Finding the biaxial strain in the (010) plane that gives ZrTi2PdSi4 (Pm) a target volume per atom

We search for the biaxial strain in the (010) plane that brings the volume per atom of ZrTi2PdSi4 (Pm) to 15.349 Å³ within 0.020 Å³, using PET-OMAD-S in UPET. Runs are available at 0, +0.8, +1.6 and +2.4 % and at no other setting.

Our first run uses 0 % and returns 15.202 Å³. With the value too low, the study turns to the side that the physics favours, because stretching a crystal usually gives it more volume. It runs +0.8 % and obtains 15.357 Å³. The setting +0.8 % gives 15.357 Å³ and so meets the target. We stop after two runs. Exactly 15.349 Å³ would follow, by interpolation between the runs, at about +0.759 %.